Which of 8 crystals of the Cu3Au type has a Debye temperature of 561 K, within 10 K? The Debye temperature is calculated with LDA in GPAW, one candidate at a time. Each candidate is listed below with its known mean atomic mass.

<table>
<tr><th>candidate</th><th>mean atomic mass (u)</th></tr>
<tr><td>VRh3</td><td>89.9</td></tr>
<tr><td>YPd3</td><td>102.0</td></tr>
<tr><td>LaPd3</td><td>114.5</td></tr>
<tr><td>Al3Co</td><td>35.0</td></tr>
<tr><td>ScPd3</td><td>91.1</td></tr>
<tr><td>AgMo3</td><td>98.9</td></tr>
<tr><td>Al3Rh</td><td>46.0</td></tr>
<tr><td>InAg3</td><td>109.6</td></tr>
</table>

In earlier results for crystals of the Cu3Au type, the mean atomic mass and the Debye temperature mostly move in opposite directions. A higher mean atomic mass thus points to a lower Debye temperature. This guides the choice.

YPd3 is calculated first. It gives 331 K. This is too low. So a crystal with a lower mean atomic mass is next: Al3Rh, with a mean atomic mass of 46.0 u. It gives 428 K. Too low. The next candidate should have a lower mean atomic mass. Al3Co, at 35.0 u, gives 560 K. The crystal matches the target within the tolerance. The search ends.